## Finding the biaxial strain in the (0001) plane that gives Mg3BiSb (P3m1) its wanted minimum direct gap

Calculations with r2SCAN in the unnamed plane-wave code tell us at which biaxial strain in the (0001) plane the minimum direct gap of Mg3BiSb (P3m1) equals 0.927 eV within 0.030 eV. The available runs use -1.6, -0.8, 0, +0.8 and +1.6 %, and nothing lies in between.

The search begins at 0 %, which gives 1.049 eV. Too high, and with only one run we cannot yet choose a direction. At +0.8 %, the second run yields 0.921 eV. The result falls within the tolerance, which completes the search. An interpolation between the runs places exactly 0.927 eV at about +0.762 %.